# Formation energy among crystals that contain titanium

The question considered here is which of 11 crystals that contain titanium has a formation energy of -0.5312 eV/atom, within 0.1000 eV/atom. The formation energy is calculated for one candidate at a time with MACE-MPA-0 in MACE 0.3.16. Listed below is the mean nearest-neighbour distance of each candidate, as found in earlier calculations.

| candidate | structure | mean nearest-neighbour distance (Å) |
|---|---|---|
| ZrTiO4 | I4_1md | 1.9851 |
| Zr2Ti3N5 | I4/mmm | 2.1401 |
| TiCoCuPt | Pmmm | 2.6020 |
| TiNbB2 | Amm2 | 2.1192 |
| MgTiPtO4 | Imma | 2.0047 |
| Ti4CoNi3Si4 | Pm | 2.4000 |
| SrSc2TiO6 | R32 | 1.9772 |
| SrTi2PbO6 | Amm2 | 1.9949 |
| Sr2ZrTiO6 | P4/mbm | 2.1411 |
| BaHfTi2O6 | R32 | 2.0565 |
| HfTi4Nb2N7 | R3m | 2.1541 |

Within crystals that contain titanium, earlier calculations show that a higher formation energy mostly accompanies a larger mean nearest-neighbour distance. Candidates are chosen with this in mind.

The search begins with HfTi4Nb2N7. Its formation energy is calculated to be -1.5521 eV/atom.

The value lies below the target. The search therefore turns to Ti4CoNi3Si4, whose mean nearest-neighbour distance of 2.4000 Å is larger, and obtains -0.8489 eV/atom.

This is too low, so a crystal with a larger mean nearest-neighbour distance is taken next: TiCoCuPt, whose mean nearest-neighbour distance is 2.6020 Å. It gives -0.4662 eV/atom.

This crystal therefore meets the requirement, and the search ends.